Question: which strain along [0001] under uniaxial stress gives Al2AsP (P3m1) a band gap of 2.37 eV, to within 0.01 eV? Runs with GPAW 26.7.0 at the HSE06@PBE level settle it. The geometries come from an earlier PBEsol relaxation. We can run at -2.4, -1.6, -0.8 and 0 % and at no other setting.

At 0 %, the starting value is 2.40 eV.

With the first run at an extreme setting and its value too high, the search can only continue to one side. -1.6 % gives 2.35 eV.

From a straight line through the last two runs, the estimate is -0.96 %. The run at -0.8 %, nearest to it, gives 2.37 eV.

The result is within tolerance, which ends the search after three runs.

Every run, listed in the order it was made:

\begin{tabular}{lr}
\hline
strain (\%) & band gap (eV) \\
\hline
0 & 2.40 \\
-1.6 & 2.35 \\
-0.8 & 2.37 \\
\hline
\end{tabular}